**A target density among crystals that contain oxygen**

We have 8 crystals that contain oxygen and want one whose density is 5.16 g/cm³, plus or minus 0.10 g/cm³. One candidate at a time, we calculate it with SevenNet-0 in SevenNet.

The table gives the mean atomic mass for each candidate, which we have already.

\begin{tabular}{lr}
\hline
candidate & mean atomic mass (u) \\
\hline
Mg3ZnCdO5 (P2/m) & 33.07 \\
HfGeO4 (P4/nbm) & 52.52 \\
CaOsSO2 (P4/mmm) & 58.87 \\
Sr2ZrSnO6 (Fm-3m) & 48.12 \\
Mg2ScPO2 (I4/mmm) & 26.09 \\
Ag2PbO2 (C2/c) & 90.99 \\
InAgSi2O6 (I-42m) & 37.49 \\
CaTa4Sn3O14 (R-3m) & 61.09 \\
\hline
\end{tabular}

The choice is guided by earlier results for crystals that contain oxygen, in which a higher mean atomic mass mostly came with a higher density.

We start with CaTa4Sn3O14, and its density comes out at 7.32 g/cm³.

The result is above the target, so we pick a crystal with a lower mean atomic mass, namely InAgSi2O6 at 37.49 u, and get 6.63 g/cm³.

We're over the target, so the next candidate should have a lower mean atomic mass. Mg2ScPO2 has 26.09 u, and it comes out at 3.08 g/cm³.

A straight line through the last two results puts the target at a mean atomic mass of about 32.77 u. Of the crystals left, Mg3ZnCdO5 comes nearest with 33.07 u, and it gives 5.18 g/cm³.

This result falls within the tolerance, which makes this crystal the one being looked for.